Calculations with r2SCAN+D3(BJ) in VASP, made for one candidate at a time, are used to identify which of 15 sheets that contain chlorine has an electron affinity of 2.1 eV, within 0.1 eV. Values of the band gap, taken from earlier calculations, are shown for every candidate in the table.

| candidate | form | band gap (eV) |
|---|---|---|
| InSb2S4Cl | single layer | 1.85 |
| CdCl2 | turned 180°, Cl over Cl | 4.51 |
| Mg3ICl5 | single layer | 5.86 |
| YCl3 | single layer | 5.59 |
| ZnGeCl6 | 2 layers | 3.04 |
| MgCd2Cl6 | single layer | 4.89 |
| ZrNCl | single layer | 2.21 |
| BeCl2 | single layer | 6.57 |
| Bi2BrClO2 | 2 layers | 2.81 |
| ScAlCl6 | 2 layers | 4.34 |
| AgBiCl2O | single layer | 1.37 |
| VClO | 2 layers | 0.19 |
| TiCl3 | 2 layers | 0.56 |
| AlCl3 | 3 layers | 6.02 |
| Cd2I3Cl | single layer | 2.70 |

Previous results show a trend within sheets that contain chlorine: a larger band gap mostly goes with a smaller electron affinity. The search uses this to choose. As a starting point, VClO is calculated, giving an electron affinity of 5.5 eV. Since the result exceeds the target, the next candidate is AlCl3, with a larger band gap of 6.02 eV. Its result is 2.1 eV. In total two runs were needed to find the crystal that was looked for.